### Identification of a crystal with a specified minimum direct gap among crystals of space group I-4m2

The aim is to identify which of 10 crystals of space group I-4m2 has a minimum direct gap of 2.24 eV within 0.07 eV. Candidates are calculated one after another with WC in SIESTA. The crystal structures used here had been relaxed beforehand with PBE. Before the search, the mean atomic mass of each candidate is already available, as shown in the following table.

| candidate | mean atomic mass (u) |
|---|---|
| Al2Ga3Sb5 | 87.2 |
| Al2Ga3P5 | 41.8 |
| MgCd4TeS4 | 73.0 |
| ZrTiSi2O8 | 26.9 |
| Al2Ga3As5 | 63.8 |
| LaNbSi2O8 | 34.7 |
| ZrHfSi2O8 | 37.8 |
| Al2Ga3N5 | 33.3 |
| La2Ti3ZnO10 | 40.4 |
| ZrSi2GeO8 | 29.0 |

In earlier results for crystals of space group I-4m2, the minimum direct gap is mostly smaller when the mean atomic mass is higher. The selection of candidates is based on this.

The calculation of ZrHfSi2O8 is carried out first and gives 4.83 eV. The last result exceeds the target. A candidate with a higher mean atomic mass is therefore calculated: Al2Ga3Sb5 (87.2 u), which yields 0.22 eV. From the last two results, a linear estimate points to a mean atomic mass of roughly 65.6 u. Among those left, Al2Ga3As5 is closest with 63.8 u. It returns 0.72 eV. A lower mean atomic mass is sought in the next candidate because the last result lies below the target. This leads to La2Ti3ZnO10, with 40.4 u, which gives 2.27 eV. The target is met by La2Ti3ZnO10, with a value of 2.27 eV. The search required four runs.